Determination of the thickness of a film with (111) faces that yields a prescribed density of states near the Fermi level in TiPt3 (Cu3Au type)

For TiPt3 (Cu3Au type), the thickness of a film with (111) faces giving a density of states near the Fermi level of 0.41 states/eV per atom within 0.01 states/eV per atom is searched for, using optB88-vdW as implemented in CP2K. Prior to these calculations, the structures were relaxed with r2SCAN. The settings considered here are restricted to 6.8, 9, 11.3 and 13.5 Å.

The first run, at 9 Å, yields 0.52 states/eV per atom. As the value lies above the target and one run alone does not indicate the trend, 6.8 Å is tried next, giving 0.71 states/eV per atom. The change moved the value away from the target. A run on the opposite side, at 11.3 Å, yields 0.48 states/eV per atom. Although the value moved toward the target, it did not reach it, and the search is continued at 13.5 Å, which gives 0.41 states/eV per atom. With this value, the target of 0.41 states/eV per atom is met within the tolerance, so the search was ended after four runs.

A complete list of the runs, arranged chronologically, is given in the following table.

```
thickness (Å)  DOS within 0.2 eV of the Fermi level (states/eV per atom)
9                                                                   0.52
6.8                                                                 0.71
11.3                                                                0.48
13.5                                                                0.41
```